**Search among crystals of space group P-6m2 that contain germanium for a target density**

Aim: among 15 crystals of space group P-6m2 that contain germanium, find one with a density of 4.4 g/cm³ (tolerance 0.3 g/cm³). Each candidate is calculated in turn with PBE, using GPAW 26.7.0. Each candidate's mean atomic mass, known beforehand, is listed below.

| candidate | mean atomic mass (u) |
|---|---|
| Ta4AlGeC2 | 105.9 |
| Au4Si3Ge3 | 109.0 |
| Zr4CdGeC2 | 71.7 |
| SrMgGe | 61.5 |
| Sc4AlGeC2 | 37.9 |
| Pt4Si3Ge3 | 108.2 |
| BaAlGe | 79.0 |
| Ge3Sn | 84.1 |
| BaNaZn2Ge2 | 72.7 |
| SiGe2 | 57.8 |
| LaInGe | 108.8 |
| LaAlGe | 79.5 |
| Cd3Ge3B2C2 | 60.1 |
| MnFeNi2Ge2 | 62.2 |
| Pd4SiGe | 87.7 |

For crystals of space group P-6m2 that contain germanium, a higher mean atomic mass has mostly gone with a higher density in earlier results. This guides the choice here. For Zr4CdGeC2, taken first, the calculated density is 6.8 g/cm³. Result above target. Next candidate SiGe2, whose mean atomic mass of 57.8 u is lower. It gives 4.2 g/cm³. This crystal meets the target of 4.4 g/cm³. Search ended after two runs.